### Searching films with (11-20) faces for a target ionisation energy

Target: an ionisation energy of 7.287 eV ± 0.050 eV, sought among 10 films with (11-20) faces. Each candidate is a separate PBE0@PBE calculation in GPAW. Geometry relaxation was done separately with PBEsol, and the resulting structures were used as they stood. Earlier calculations give the following values of band gap for the candidates:

```
candidate          crystal structure                    film  band gap (eV)
Cd2PI(11-20)                    P3m1                   8.7 Å          2.792
InAlN2(11-20)                   P3m1                   8.3 Å          2.793
Si(11-20)                   P6_3/mmc        11.5 Å, H-capped          2.400
Al2O3(11-20)                    R-3c                   9.6 Å          5.803
CsK3Na2Br6(11-20)                  –  7 Å, Na at the surface          5.718
AlAs(11-20)                 wurtzite                  16.0 Å          2.815
ZnCdTe2(11-20)                   R3m                   4.4 Å          3.623
CsKBr2(11-20)                      –  7 Å, Cs at the surface          5.697
CdS(11-20)                  wurtzite                   4.1 Å          4.026
Al2GaP3(11-20)                  P3m1                   5.8 Å          1.753
```

Earlier results for films with (11-20) faces show that those with a larger band gap mostly have a higher ionisation energy, and this guided the choice of candidates. The first candidate is CsKBr2(11-20), with an ionisation energy of 6.717 eV. To bring the value up, a candidate with a larger band gap is needed. Al2O3(11-20), whose band gap is 5.803 eV, gives 8.679 eV. With the result too high, the next choice is CsK3Na2Br6(11-20), which has a smaller band gap (5.718 eV). The calculation gives 7.298 eV. The result lies within the tolerance, which makes this the crystal being looked for.